The question here is at which share of Cd replaced by Hg the density of states near the Fermi level of CdS (rock salt) reaches 0.25 states/eV per atom, within 0.01 states/eV per atom. We'll answer it with WC calculations in Quantum ESPRESSO. The runs are limited to 25, 50, 75 and 100 %, with nothing in between.

The first run, at 100 %, gives 0.40 states/eV per atom.

Too high on the first try, and that was at the end of the range, so there is nothing further in that direction. We go to 50 %, which comes out at 0.25 states/eV per atom. So we're within the tolerance, and that ends the search.